Finding the pressure that gives NiPtSi2 (Pmn2_1) a set volume per atom

Goal: a volume per atom of 13.52 Å³ ± 0.04 Å³ for NiPtSi2 (Pmn2_1), by varying the pressure. Calculations: PBE, SIESTA 5.4.2. The search is restricted to the settings 0, 3, 6, 9 and 12 GPa.

The run at 12 GPa comes out at 13.11 Å³. So far the value is too low, and pressure lowers the volume per atom. This points to 9 GPa, giving 13.29 Å³.

The last two runs, joined by a straight line, point to about 5.2 GPa. At 6 GPa, the closest available, the result is 13.49 Å³. This matches 13.52 Å³ within the tolerance. The search ends after three runs.